## Matching a given ionisation energy among films with (11-20) faces that contain sulfur

This section searches 13 films with (11-20) faces that contain sulfur for one whose ionisation energy is 3.5 eV, within 0.1 eV. Each candidate is calculated separately with PBE in GPAW. Before these calculations, the structures had been relaxed with PBEsol.

The candidates and their band gaps, taken from earlier calculations, are as follows.

```
candidate             crystal structure                    film  band gap (eV)
CdZnS2(11-20)                       R3m                   3.9 Å          2.613
Pb2SeS(11-20)                      P3m1                  10.1 Å          1.528
MgZnS2(11-20)                       R3m                   7.8 Å          2.901
Mg3TeSeS(11-20)                    P3m1                  10.6 Å          2.209
ZnS(11-20)                     wurtzite                   5.7 Å          2.891
CdS(11-20)                     wurtzite                  12.4 Å          1.703
BaPbS2(11-20)                      R-3m                   6.5 Å          0.568
Zn2Cd2SeS3(11-20)                     –  8 Å, Se at the surface          2.163
Hg2TeS(11-20)                      P3m1                   6.6 Å          1.196
Zn5Si5Te2C5S3(11-20)                  –  8 Å, Te at the surface          0.646
Zn2TeS(11-20)                      P3m1                   6.1 Å          2.233
BaAg2S2(11-20)                    P-3m1                   4.3 Å          1.355
Na2BiSbS4(11-20)                      –  8 Å, Sb at the surface          1.727
```

The choice was guided by a trend found in earlier results for films with (11-20) faces that contain sulfur: where the band gap is larger, the ionisation energy is mostly higher as well. The first candidate is MgZnS2(11-20), with a calculated ionisation energy of 6.2 eV. Since the result is too high, Zn5Si5Te2C5S3(11-20) is chosen next for its smaller band gap of 0.646 eV. Its calculated value is 4.5 eV. This result is too high, so a crystal with a smaller band gap is taken next: BaPbS2(11-20), with 0.568 eV. It gives 3.5 eV. Its value lies within the tolerance, and it is thus the crystal sought.